### Finding the pressure that gives Sc2Ge2O7 (C2/m) a desired minimum direct gap

At which pressure does the minimum direct gap of Sc2Ge2O7 (C2/m) come to 6.56 eV, within a tolerance of 0.02 eV? To answer this, a series of HSE06 calculations was run in VASP 6.6.1. Calculations are available only at 0, 3, 6, 9 and 12 GPa, so the answer can be given only in terms of these settings.

At 0 GPa, the initial run produces 6.41 eV. The opening run used a setting at the limit of the range, and its value turned out to be too low. This left only one side of the range open, so the search moved on to 6 GPa, where the value was 6.62 eV. Drawing a straight line through the two most recent runs places the target at roughly 4.3 GPa, so the next run is made at the nearest available setting, 3 GPa, and gives 6.53 eV. The search ends without a setting that meets the tolerance. The target of 6.56 eV lies between the results at the neighbouring settings 3 GPa and 6 GPa, yet neither comes close enough, the nearer being 3 GPa with 6.53 eV. A straight line between the two results would reach the target at about 4.0 GPa.